The aim was to identify, among 15 crystals that contain hafnium, a crystal whose longitudinal speed of sound equals 4.28 km/s to within 0.10 km/s. Calculations at the PET-OMat-S level were run with UPET for one candidate at a time.

For all candidates, the mean atomic mass was known beforehand. The values are given below.

```
candidate,structure,mean atomic mass (u)
ZrHf5CN5,Cm,89
HfPtGe,half-Heusler,149
Cs2HfPCl,P-6m2,102
HfTiN2,P4/mmm,64
Sc2HfN3,P-3m1,52
Sc3HfRu8,R3m,93
HfCu3,P6_3/mmc,92
HfTi3AlN3,P-6m2,49
Hf3Ti2CrN6,Pm,64
HfTiTaAl9,Fmm2,54
HfTi2CrN4,Cmmm,48
Hf3W5N8,Pmm2,98
LaHfN2,P4/mmm,86
YHfN2,P4/mmm,74
HfTi2SnO8,P2,43
```

Among crystals that contain hafnium, a higher mean atomic mass has mostly been found together with a lower longitudinal speed of sound in earlier results. The choice of the next candidate is guided by this. Sc3HfRu8 was calculated first, yielding a longitudinal speed of sound of 5.30 km/s. A result above the target was obtained, so Hf3W5N8 was selected, having a higher mean atomic mass of 98 u. The calculation gave 6.08 km/s. For Hf3W5N8, the deviation from the target increased, in contradiction to the rule of thumb. Factors other than the mean atomic mass must contribute, and further candidates were considered. Since the last result was too high, a candidate with a higher mean atomic mass was taken. For HfPtGe (149 u), 4.23 km/s was obtained. This crystal is therefore the one that was sought, and the search is ended.